Here the search is over 10 single layers for an electron affinity of 4.322 eV, allowing 0.100 eV. The calculations are done one at a time with r2SCAN in VASP.

For each candidate we already have the band gap from earlier calculations:

| candidate | band gap (eV) |
|---|---|
| BiI3 | 2.9 |
| Ge3Sb2O9 | 4.7 |
| ZnH2O2 | 2.9 |
| P | 2.2 |
| C | 0.0 |
| SiAs | 2.0 |
| Zn3CdBr8 | 4.1 |
| CdPSe3 | 1.4 |
| CaMg2Cl6 | 6.2 |
| GeSn2S6 | 1.6 |

Earlier results for single layers suggest that a larger band gap usually goes with a smaller electron affinity, and we use that to guide the choice.

1. I started with ZnH2O2, whose electron affinity comes out as 1.125 eV.
2. That falls short, so the next candidate is C, with a smaller band gap of 0.0 eV. Its result is 4.317 eV.

So this is the one, and the search ends after two runs.